**Finding a crystal with a wanted maximum zone-centre phonon frequency without LO shift among crystals that contain antimony**

We want to find, among 13 crystals that contain antimony, one with a maximum zone-centre phonon frequency without LO shift of 145.55 cm⁻¹ give or take 20.00 cm⁻¹. Each candidate is calculated in turn using UPET 0.3.1 with PET-OMAD-S.

For every candidate the mean atomic mass is known in advance, as shown here.

```
candidate              mean atomic mass (u)
NiSb (NiAs type)                       90.2
BaHfAg2Sb4 (P4mm)                     127.3
Ga3InSb2P6 (P-4m2)                     62.8
ZrSb (rock salt)                      106.5
InCuAu2Sb (P3m1)                      138.8
TiNiSb (half-Heusler)                  76.1
AlInSbAs3 (Imm2)                       81.4
VBi2SbO8 (I-4)                         59.9
SnSb (P4/mmm)                         120.2
AlGaSbP (Pmm2)                         62.4
Ga3InSbAs3 (Cm)                        83.8
CsAg2SbTe4 (I-42m)                    122.6
Sc6AlB2Sb (P4/mmm)                     44.0
```

Among crystals that contain antimony, a higher mean atomic mass has mostly gone with a lower maximum zone-centre phonon frequency without LO shift in earlier results, and the search uses this to choose candidates.

To begin, we calculate AlGaSbP and obtain 394.23 cm⁻¹. The result is above the target. Next is ZrSb, whose mean atomic mass is higher at 106.5 u, and it comes out at 210.46 cm⁻¹. Drawing a straight line through the two latest results, we expect the target near a mean atomic mass of 122.1 u. The closest remaining candidate is CsAg2SbTe4 (122.6 u), which gives 185.36 cm⁻¹. Too high, so we pick a candidate with a higher mean atomic mass. BaHfAg2Sb4 has 127.3 u and gives 153.23 cm⁻¹. That meets the target: BaHfAg2Sb4 gives 153.23 cm⁻¹. The search took four runs.